This search looked among 11 crystals that contain titanium for one with a band gap of 2.58 eV, within 0.10 eV. Candidates were calculated one after another using PBEsol in ABINIT.

Values of the mean nearest-neighbour distance were available from earlier calculations for all candidates. They are collected in the table below.

| candidate | mean nearest-neighbour distance (Å) |
|---|---|
| HfTiRuN3 (P3m1) | 2.1408 |
| Hf3TiC4 (Pmmm) | 2.2499 |
| Ba2HfTiO6 (P4/mmm) | 2.1709 |
| TiSiO4 (Cmmm) | 1.8227 |
| SrTiO3 (Amm2) | 2.0684 |
| Ti2AlMo (Heusler) | 2.7229 |
| Zr3TiO8 (P-43m) | 1.9933 |
| TiSn3O8 (Cmmm) | 2.0039 |
| TiAl2Ag (P-6m2) | 2.7754 |
| Ba2SrZrTi2O9 (P-3m1) | 2.1417 |
| BaTiB2O6 (R-3) | 1.5695 |

Earlier results for crystals that contain titanium showed that those with a larger mean nearest-neighbour distance mostly had a smaller band gap. This guided the choice of candidates. The first calculation, for Ba2SrZrTi2O9, gave a band gap of 2.16 eV. This was too low, so a crystal with a smaller mean nearest-neighbour distance came next: TiSn3O8, with a mean nearest-neighbour distance of 2.0039 Å. It gave 1.83 eV. Contrary to the rule of thumb, TiSn3O8 took the value further from the target. The mean nearest-neighbour distance alone did not decide the outcome, and the search went on. Since the value was too low, TiSiO4 was calculated next, as its mean nearest-neighbour distance of 1.8227 Å was smaller. The result was 1.10 eV. TiSiO4 did not follow the rule of thumb, and its result lay further from the target. The mean nearest-neighbour distance was thus not all that counted, and the search went on. Being too low, this pointed to a crystal with a smaller mean nearest-neighbour distance. The choice was BaTiB2O6, with 1.5695 Å, and it gave 2.61 eV. This was the crystal that had been looked for, and the search ended after four runs.